**Search over strain along [0001] under uniaxial stress for a target density in Mo2Se3S (P3m1)**

This section determines the strain along [0001] under uniaxial stress that gives Mo2Se3S (P3m1) a density of 6.608 g/cm³, within 0.010 g/cm³, from PBE+D3(BJ) calculations in VASP. The available settings are limited to 0, +1.2, +2.4 and +3.6 %.

The search begins at 0 %, which gives 6.686 g/cm³. We know that stretching a crystal usually lowers its density. As the present value is too high, the search continues with +1.2 % and obtains 6.614 g/cm³. The result meets the target of 6.608 g/cm³ within the tolerance, so the search stops after two runs.